To locate the biaxial strain in the (0001) plane giving a volume per atom of 24.52 Å³ (within 0.05 Å³) for InHg (R-3m), a series of PET-OMAD-S calculations was run in UPET 0.3.1. The grid of settings comprised -2.4, -1.2, 0, +1.2 and +2.4 % only.

The first run, at +2.4 %, gave 25.04 Å³. The value obtained so far was too high. Since stretching a crystal usually gives it more volume, the next run used +1.2 %, which gave 24.79 Å³.

According to a linear estimate based on the last two runs, the target lay at about -0.1 %. The next run was therefore made at 0 %, giving 24.53 Å³. This agreed with the target of 24.52 Å³ within the tolerance, and no more runs were needed after three runs.